### A search among crystals that contain tin for a prescribed Debye temperature

The target is a Debye temperature of 312.83 K, within 10.00 K, among 13 crystals that contain tin. The Debye temperature is obtained for one candidate at a time from r2SCAN calculations in the unnamed plane-wave code. Values of the volume per atom, known from earlier calculations, are tabulated below for all candidates.

```json
[
  {"candidate": "SnO2 (Pbcn)", "volume per atom (Å³)": 11.863},
  {"candidate": "V6SiSn (Pm-3)", "volume per atom (Å³)": 13.910},
  {"candidate": "SiSn5 (P-3m1)", "volume per atom (Å³)": 32.599},
  {"candidate": "Si9Ge2Sn (Cm)", "volume per atom (Å³)": 21.612},
  {"candidate": "ZnNiSn2 (P-3m1)", "volume per atom (Å³)": 19.002},
  {"candidate": "Si3GeSn2N8 (Pm)", "volume per atom (Å³)": 12.594},
  {"candidate": "HfSnO4 (Cmmm)", "volume per atom (Å³)": 12.353},
  {"candidate": "ZnSnO3 (R32)", "volume per atom (Å³)": 11.370},
  {"candidate": "HfSiGeSnO8 (Cmm2)", "volume per atom (Å³)": 10.399},
  {"candidate": "CdSnO3 (R32)", "volume per atom (Å³)": 12.890},
  {"candidate": "Si4Ge5Sn (I-4m2)", "volume per atom (Å³)": 22.646},
  {"candidate": "Si6Ge2Sn3C (P3)", "volume per atom (Å³)": 21.608},
  {"candidate": "Mg2Sn (antifluorite)", "volume per atom (Å³)": 25.757}
]
```

Among crystals that contain tin, a larger volume per atom has mostly gone with a lower Debye temperature in earlier results, and the search makes use of this. For Si3GeSn2N8, the first candidate, the calculated Debye temperature is 552.63 K. As the value exceeds the target, the next candidate is chosen with a larger volume per atom. This is Mg2Sn (25.757 Å³), which yields 351.87 K. With the value too high, SiSn5 is chosen next for its larger volume per atom of 32.599 Å³. Its result is 240.18 K. After three runs, no crystal satisfying the criterion has been found. The results obtained and the rule that directed the search indicate a volume per atom in the range from 25.757 Å³ to 32.599 Å³ for the wanted crystal. No candidate that has not yet been tried lies in this range. The nearest value recorded is 351.87 K, for Mg2Sn.